I looked for the pressure that gives Bi2Se3 (R-3m) a volume per atom of 26.98 Å³, allowing 0.20 Å³ either way. The calculations use PBE+D3 in SIESTA 5.4.2. The available runs cover 0, 1.5, 3 and 6 GPa and nothing in between.

At 0 GPa the result is 29.31 Å³. With the value too high, I used what is known from physics: pressure lowers the volume per atom. That pointed me to 1.5 GPa, and the run gave 28.25 Å³. From a straight line through the last two runs I expect the target near 3.3 GPa, so I go to 3 GPa, the closest available. The result is 27.49 Å³. Right direction, but not far enough. At 6 GPa the result is 26.32 Å³. I found no setting that works. 3 GPa and 6 GPa are neighbouring settings, and the target of 26.98 Å³ lies between their results, but neither result is within the tolerance. The closer one is 3 GPa, at 27.49 Å³. A straight line between the two results reaches the target at about 4.3 GPa.